## Searching crystals that contain lutetium for a chosen shear modulus

The question is which of 11 crystals that contain lutetium has a shear modulus of 37.2 GPa, within 2.0 GPa. We calculate the shear modulus with r2SCAN in the unnamed code, one candidate at a time.

Each candidate's mean nearest-neighbour distance is already known from earlier calculations, and the table shows them.

| candidate | structure | mean nearest-neighbour distance (Å) |
|---|---|---|
| Lu2VAsO8 | I-4m2 | 1.788 |
| LuNi2 | cubic Laves | 2.618 |
| Lu3GaO6 | R-3 | 2.057 |
| LuNbSiGeO8 | I-4m2 | 1.756 |
| LaLuAl2O6 | P-3m1 | 1.939 |
| LuAuSn | half-Heusler | 2.859 |
| Lu2O3 | P-3m1 | 2.218 |
| LuAg | CsCl type | 3.063 |
| LuYB4C4 | P4/m | 1.743 |
| Lu2MgHfO6 | R3 | 2.081 |
| NaLuRhSb | F-43m | 2.907 |

Earlier results for crystals that contain lutetium show that those with a larger mean nearest-neighbour distance mostly have a lower shear modulus. That gives us a way to choose the next candidate.

Let's begin with LuAuSn. Its shear modulus is 48.4 GPa.

The value is above the target, so we move to LuAg, with its larger mean nearest-neighbour distance of 3.063 Å. It gives 36.2 GPa.

So this crystal is the match, and the search ends after two runs.